Selecting one of the crystals of space group P6_3/mmc by its density

One at a time, candidates from 9 crystals of space group P6_3/mmc are calculated with PBE in VASP 6.6.1, until one shows a density of 8.489 g/cm³ within 0.200 g/cm³.

For each candidate, the mean atomic mass is already known:

```
candidate  mean atomic mass (u)
Ir3Mo                       168
GaCu3                        65
La2Ru2I                     121
HfC                          95
Co3Mo                        68
CsHgSb                      152
Mg2In2O5                     40
TlAuO2                      108
BaMnS3                       58
```

Earlier results for crystals of space group P6_3/mmc show that those with a higher mean atomic mass mostly have a higher density. This guides the choice of the next candidate. Starting with HfC, the density comes out at 10.641 g/cm³. The result is above the target. The next candidate, Co3Mo, has a lower mean atomic mass of 68 u and gives 9.860 g/cm³. That is too high, so a crystal with a lower mean atomic mass comes next: BaMnS3, whose mean atomic mass is 58 u. It gives 4.267 g/cm³. By a linear estimate from the last two results, the target lies near a mean atomic mass of 66 u. The closest remaining candidate is GaCu3 (65 u), which gives 8.502 g/cm³. That matches the target of 8.489 g/cm³, and the search stops with this crystal.